Task: find the biaxial strain in the (001) plane at which Ge3Sn3N8 (Pm) has a density of 5.59 g/cm³ (tolerance 0.01 g/cm³). Method: PET-MAD-S 1.6, in UPET. Only the settings 0, +1, +2 and +3 % are available for calculation.

At 0 %, the first run gives 5.66 g/cm³.

Result so far: too high. Known relation: stretching a crystal usually lowers its density. Next setting accordingly: +1 %. Value: 5.59 g/cm³.

The result lies within the tolerance around the target 5.59 g/cm³. The search stops after two runs.